At what pressure does Al3Ga3WO12 (R3) reach a lattice parameter c of 8.1396 Å, to within 0.0050 Å? Calculations with PET-OMat-S+D3(BJ) in UPET 0.3.1 can settle this. Only the following settings are available for the runs: 0, 3, 6 and 9 GPa.

The first run, at 0 GPa, gives 8.2420 Å.
At this point the result is too high. The physics helps here: pressure usually shortens the lattice parameters. So 6 GPa is the sensible next step, and it returns 8.1718 Å.
A linear estimate from the last two runs says about 8.8 GPa. So the next run is at 9 GPa, the nearest available, giving 8.1390 Å.
That meets the target within the tolerance, and the search ends here.